One candidate at a time, calculations with PBEsol in VASP determine the longitudinal speed of sound until one of 12 crystals of space group Pm-3m that contain selenium gives 3.4 km/s within 0.1 km/s. Earlier calculations provide the mean nearest-neighbour distance of every candidate. The table shows these values.

| candidate | mean nearest-neighbour distance (Å) |
|---|---|
| Sc4SeN3 | 2.3747 |
| Li8SeO3 | 2.1266 |
| Ba4SeO3 | 2.9320 |
| Ca4Se3S | 2.9100 |
| K8TeSe3 | 3.3349 |
| Pb4Te3Se | 3.1823 |
| Ge4Te3Se | 2.9137 |
| Sn4Te3Se | 3.1013 |
| Sr4Te3Se | 3.2622 |
| Ba4Se3O | 3.1857 |
| Ca3VSe4 | 2.8591 |
| Ge3PbSe4 | 2.8600 |

Among crystals of space group Pm-3m that contain selenium, a larger mean nearest-neighbour distance mostly goes with a lower longitudinal speed of sound, according to earlier results. The search uses this to choose candidates.

The first result, for Ba4Se3O, is 3.9 km/s.

That is too high, so the next candidate has a larger mean nearest-neighbour distance: K8TeSe3, with a mean nearest-neighbour distance of 3.3349 Å. It gives 3.4 km/s.

This crystal meets the target of 3.4 km/s, so no further candidate follows.